## Tuning SrGaSiH (P3m1) to a wanted minimum direct gap by varying the biaxial strain in the (0001) plane

To find the biaxial strain in the (0001) plane that brings the minimum direct gap of SrGaSiH (P3m1) to 1.59 eV (within 0.04 eV), I ran a series of HSE06@PBE calculations with GPAW. Before these calculations, the structures had been relaxed with a different method, PBEsol. The choice is limited to 0, +1.2, +2.4 and +3.6 %, so any answer has to be one of those.

Starting at +3.6 %, the run gives 0.98 eV. The first run already used the setting at the end of the range, and the value came out too low. That leaves only the settings on one side to try, so the next run was +1.2 %. It gave 1.60 eV. That is within the tolerance, so the search stops here. An interpolation between the runs puts exactly 1.59 eV near +1.24 %.